**On the pressure required for a given Debye temperature of GeTe (R3m)**

At which pressure does the Debye temperature of GeTe (R3m) come to 301.91 K, within 2.00 K? Calculations with PBEsol, carried out in VASP 6.6.1, are used to answer this. The settings for which runs can be made are limited to 0, 1.5, 3 and 4.5 GPa. Values between or beyond these cannot be calculated.

The first run, at 0 GPa, gives 252.76 K. The first run, at the extreme setting, gave a value that was too low, which leaves only one direction open. The run at 1.5 GPa comes next and yields 273.21 K. Taking the last two runs and assuming a straight line, the target is expected near 3.6 GPa. The nearest possible setting is 3 GPa, and it gives 289.14 K. The straight line through the two most recent results meets the target at roughly 4.2 GPa. At 4.5 GPa, the nearest setting available, the result is 300.93 K. This lies within the tolerance of the target value, and no further runs are needed.

A complete list of the runs, given in the order in which they were performed, is provided in the table below.

| pressure (GPa) | elastic Debye temperature (K) |
|---|---|
| 0 | 252.76 |
| 1.5 | 273.21 |
| 3 | 289.14 |
| 4.5 | 300.93 |